# A target mean nearest-neighbour distance among crystals of space group Pmmm

Among 10 crystals of space group Pmmm, we look for one with a mean nearest-neighbour distance of 2.16 Å ± 0.02 Å. Candidates are calculated one by one with MACE-MPA-0 in MACE 0.3.16. The mean atomic mass of each candidate is already known:

```json
[
  {"candidate": "Sc2ZrAs2SeS", "mean atomic mass (u)": 63.14},
  {"candidate": "BaSrTiMnO6", "mean atomic mass (u)": 42.37},
  {"candidate": "TaNbO4", "mean atomic mass (u)": 56.31},
  {"candidate": "AlIn3N4", "mean atomic mass (u)": 53.43},
  {"candidate": "MgZnSn2O4", "mean atomic mass (u)": 48.89},
  {"candidate": "Mn2Fe3Co3", "mean atomic mass (u)": 56.78},
  {"candidate": "SiGeSn2Se8", "mean atomic mass (u)": 80.83},
  {"candidate": "Co3Cu2Ru", "mean atomic mass (u)": 67.49},
  {"candidate": "HfIr2WO8", "mean atomic mass (u)": 72.90},
  {"candidate": "Si2SnPbO8", "mean atomic mass (u)": 42.51}
]
```

Guide: among crystals of space group Pmmm, earlier results link a higher mean atomic mass with a larger mean nearest-neighbour distance in most cases.

The search starts with Mn2Fe3Co3, which gives 2.45 Å.

Since the value is too high, the next candidate has a lower mean atomic mass: Si2SnPbO8, with 42.51 u. Result: 1.86 Å.

Drawing a straight line through the last two results gives a mean atomic mass of about 49.77 u. The closest remaining crystal is MgZnSn2O4, at 48.89 u, with 2.15 Å.

The search is over: this is the crystal sought. Total: three runs.